At which thickness of a film with (110) faces does the mean nearest-neighbour distance of Ir (fcc) reach 2.547 Å, within 0.005 Å? This is answered with PBEsol calculations in GPAW. Runs are available only at 4.1, 8.1, 12.2 and 16.3 Å.

First run, at 8.1 Å: 2.600 Å. Above target, direction not yet known. A second run at 4.1 Å yields 2.544 Å. This meets the target of 2.547 Å within tolerance, so no further runs are needed.